# Choosing the shear strain between [110] and [001] for a target minimum direct gap in CdTe (zinc blende)

The task is to find the shear strain between [110] and [001] at which the minimum direct gap of CdTe (zinc blende) reaches 0.60 eV, within 0.01 eV. We answer this with LDA calculations in CP2K 2026.2. You can pick from 0, +1.5, +3 and +4.5 %, and no other settings are possible for the runs.

The first run, at 0 %, gives 0.68 eV. The first run used the setting at one end of the range, and its result was already too high. That leaves only the settings on one side, so the next run uses +3 %, which gives 0.60 eV. This value is close enough to the target, and we stop after two runs.